# Finding the share of Sn replaced by Ge at which MgZnSn2O6 (R3) reaches a target band gap

The question: at which share of Sn replaced by Ge does the band gap of MgZnSn2O6 (R3) reach 2.7 eV, within 0.1 eV? We answer it with PBE calculations in GPAW 26.7.0. The setting is limited to a fixed set. It can take 0, 25, 50, 75 and 100 %, and nothing in between.

The search begins at 50 %, where the value is 2.2 eV. This is too low. One run does not show which way to go. So a second run is made at 25 %. It gives 2.0 eV. The last step went the wrong way. So the next run is on the other side, at 75 %. It gives 2.4 eV. Not far enough yet. The next run goes on to 100 %. It gives 2.7 eV. This meets the target of 2.7 eV. The search took four runs.

Below are all the runs from above. They appear in the order in which they were made.

| share replaced (%) | band gap (eV) |
|---|---|
| 50 | 2.2 |
| 25 | 2.0 |
| 75 | 2.4 |
| 100 | 2.7 |